Locating the biaxial strain in the (10-10) plane at which Zr2Hf3O10 (R-3m) attains a target band gap

This search seeks the biaxial strain in the (10-10) plane for which Zr2Hf3O10 (R-3m) has a band gap of 3.5 eV, with a tolerance of 0.1 eV. Each run is a PBEsol calculation performed in VASP 6.6.1. Within this study, a crystal can be evaluated at 0, +1.5, +3 and +4.5 % only.

The search begins at +4.5 %, where the result is 3.1 eV. The first run used the extreme setting, and the value it gave is too low. Only settings on one side of the range remain, so +3 % is tried next. It gives 3.2 eV.

Although the change was in the right direction, the target was not reached. Continuing to 0 % yields 3.5 eV. With this result inside the tolerance, the search is complete after three runs.